# Selecting from crystals that contain tin by effective hole mass

Runs with rSCAN in VASP 6.6.1 are used to find a crystal with an effective hole mass of 0.73 mₑ, within 0.07 mₑ. There are 10 crystals that contain tin to choose from, and they are calculated one at a time. The table shows the minimum direct gap for each candidate. These values were obtained in earlier calculations.

| candidate | structure | minimum direct gap (eV) |
|---|---|---|
| SiSn | zinc blende | 0.95 |
| Zr2GeSnO8 | Cmm2 | 3.13 |
| Zr2SnPb3O9 | Amm2 | 3.37 |
| Si2GeSnO8 | Pmmm | 3.21 |
| CdSnP2 | P-4m2 | 0.30 |
| Hf2GeSnO8 | Cmm2 | 3.22 |
| Ge3Sn3N8 | R-3m | 0.93 |
| ZrTiSn2O6 | P4mm | 2.63 |
| SrSn3Te4 | Pm-3m | 0.36 |
| ZrSnPb2O6 | P4mm | 3.01 |

The choice of candidates is guided by earlier results. For crystals that contain tin, those with a larger minimum direct gap mostly have a larger effective hole mass. A first calculation for Si2GeSnO8 yields an effective hole mass of 1.44 mₑ. This result is too high. A crystal with a smaller minimum direct gap is therefore next. This is ZrTiSn2O6, with a minimum direct gap of 2.63 eV. It gives 0.52 mₑ. A straight line through the last two results puts the target at a minimum direct gap of about 2.76 eV. Among the remaining candidates, ZrSnPb2O6 comes nearest, at 3.01 eV. It gives 0.71 mₑ. This is within the tolerance. This crystal is the one sought.